Among 15 crystals of space group Cmmm, we look for one whose volume per atom equals 17.0 Å³, within 0.7 Å³, calculating one candidate after another with r2SCAN in the unnamed plane-wave code.

For all candidates, the mean atomic mass is available beforehand, as listed below.

```
candidate  mean atomic mass (u)
CaCd3F8                    44.1
BaTiO3                     46.6
SnSiO4                     35.1
AlV                        39.0
BaCa3F8                    34.1
SrTiO3                     36.7
MgW                       104.1
HfMo                      137.2
TiSi3                      33.0
C                          12.0
Mg3CdTe4                   87.0
V2O5                       26.0
Ba                        137.3
Ti3SnO8                    32.5
Ca3CdF8                    32.1
```

For crystals of space group Cmmm, earlier results indicate that the mean atomic mass and the volume per atom mostly rise together. The search therefore picks candidates by their mean atomic mass. First, we calculate CaCd3F8 and obtain 13.1 Å³. Since the value is too low, the next choice is BaTiO3, with a higher mean atomic mass of 46.6 u. The calculation returns 12.8 Å³. For BaTiO3, the rule of thumb fails: the result moves away from the target. The mean atomic mass is therefore only a rough guide, and we keep searching. Since the value is too low, the next choice is MgW, with a higher mean atomic mass of 104.1 u. The calculation returns 16.9 Å³. The search therefore ends with this crystal as the one sought.